This section searches 12 crystals that contain nickel for a longitudinal speed of sound of 5.0 km/s within 0.1 km/s. Each candidate is calculated in turn with EAM in LAMMPS 22 Jul 2025. The following table shows the volume per atom of each candidate, taken from earlier calculations.

```
candidate    structure  volume per atom (Å³)
FeCoNiPt          P4mm                  11.8
Fe2Ni2AuPt3       Pmm2                  13.0
Co3Ni3Pt2        P-4m2                  11.6
FeCo2Ni           R-3m                  11.2
FeCoNi2Pt4        Pmmm                  12.7
Ni2Pd        CdI2 type                  12.5
CoNi3Cu8Ag4       P3m1                  13.3
Fe2CoNi2Pd3       Amm2                  12.8
FeNi7            Fm-3m                  11.0
Fe2NiCu           P3m1                  11.7
FeNi2Pt2          R-3m                  12.8
Ni2Pd             Immm                  12.4
```

The choice follows a trend from earlier results for crystals that contain nickel: where the volume per atom is larger, the longitudinal speed of sound is mostly lower.

1. Our first calculation, for FeCoNi2Pt4, gives a longitudinal speed of sound of 4.2 km/s.
2. Since the result is too low, the next candidate has a smaller volume per atom. We choose Co3Ni3Pt2 (11.6 Å³) and obtain 4.6 km/s.
3. The result is too low. A smaller volume per atom points to FeNi7, with 11.0 Å³, and the calculation gives 5.6 km/s.
4. A linear estimate from the last two results places the target near a volume per atom of 11.4 Å³. The nearest remaining candidate is FeCo2Ni (11.2 Å³), which yields 5.3 km/s.

None of the untried candidates has a volume per atom between 11.2 Å³ and 11.6 Å³, the range in which the results so far and the search rule place the wanted crystal. The search therefore ends after four runs without finding it. The closest value belongs to FeCo2Ni, at 5.3 km/s.